**The strain along [110] under uniaxial stress that brings AlSb (zinc blende) to the wanted density**

You want to know what strain along [110] under uniaxial stress brings the density of AlSb (zinc blende) to 4.24 g/cm³, give or take 0.01 g/cm³. I find out with PBEsol in GPAW. I can run the calculations at -3, -1.5, 0, +1.5 and +3 % and at no other settings.

Starting at -3 %, I get a value of 4.31 g/cm³. So far the value comes out too high. I choose 0 % next because stretching a crystal usually lowers its density, and it gives 4.24 g/cm³. That is within the tolerance, and the search stops here.